This search covers 15 crystals of space group Immm. The target is a mean nearest-neighbour distance of 2.54 Å, within 0.03 Å. PET-MAD-S 1.6 calculations in UPET are run for one candidate at a time.

Below, the candidates are listed with their known mean atomic mass.

| candidate | mean atomic mass (u) |
|---|---|
| Ta3Nb2Si5 | 86.91 |
| Ti2Pt | 96.94 |
| Zr3HfC3N | 62.78 |
| Zr2HfCN2 | 66.83 |
| Cd3Se2S | 87.87 |
| Nb4MoN5 | 53.76 |
| ZnCd2Br4F2 | 71.98 |
| Sc2Ga2InN5 | 41.42 |
| Zr3Hf2C2N3 | 69.67 |
| Li2TiO3 | 18.29 |
| TiTaSi2 | 71.25 |
| Y2InN3 | 55.78 |
| Sc2GaN3 | 33.61 |
| Pd2Mo | 102.93 |
| Sc2InB2N5 | 29.64 |

Within crystals of space group Immm, the mean atomic masses and mean nearest-neighbour distances from earlier results mostly rise together. A higher mean atomic mass thus points to a larger mean nearest-neighbour distance. This guides which candidate is tried next. The first candidate is Ti2Pt. Its mean nearest-neighbour distance comes out as 2.74 Å. The target is lower than this result. A candidate with a lower mean atomic mass is therefore chosen. ZnCd2Br4F2, at 71.98 u, gives 2.34 Å. The target is estimated at a mean atomic mass of about 84.46 u by a straight line through the last two points, and Ta3Nb2Si5, with 86.91 u, is the closest remaining choice. It gives 2.55 Å. This matches the target of 2.54 Å within the tolerance. It is the crystal that was sought.